**Zn3HgS4 (P3m1): finding the biaxial strain in the (0001) plane that gives the wanted in-plane stress**

We want the in-plane stress of Zn3HgS4 (P3m1) to be -1.61 GPa, give or take 0.20 GPa. The setting we change is the biaxial strain in the (0001) plane. Each run is a Stillinger-Weber calculation in LAMMPS 22 Jul 2025. Only a fixed set of settings can be run: -1.5, -0.75, +0.75 and +1.5 %.

Our first setting is +0.75 %. It gives 0.94 GPa. The last value was too high. Since more stretching needs more tensile stress, the right move is toward -0.75 %. The result there is -0.81 GPa.

The linear estimate from the last two runs is about -1.44 %. The nearest setting is -1.5 %. There we get -1.48 GPa. That is within the tolerance, so the search stops here.